The aim here is a volume per atom of 28.1 Å³ for InAs (zinc blende), to within 0.3 Å³, by adjusting the share of In replaced by Al. Each trial is a calculation with PET-OMAD-S in UPET. The calculations can only be carried out at a fixed set of settings, namely 0, 25, 50, 75 and 100 %.

We begin at 100 %, which gives 22.9 Å³. The first run already used a setting at one end of the available range, and its result came out too low. That leaves only settings on one side to try, so the next run uses 50 %. It gives 25.4 Å³.

The direction was right and the step too small. At 0 %, further along, the result is 28.3 Å³. This result is within the tolerance, which brings the search to an end. Interpolated between the runs, the point of exactly 28.1 Å³ lies near 3.4 %.

Taken together, the runs described above look like this, listed in the order they were performed.

```
share replaced (%)	volume per atom (Å³)
100	22.9
50	25.4
0	28.3
```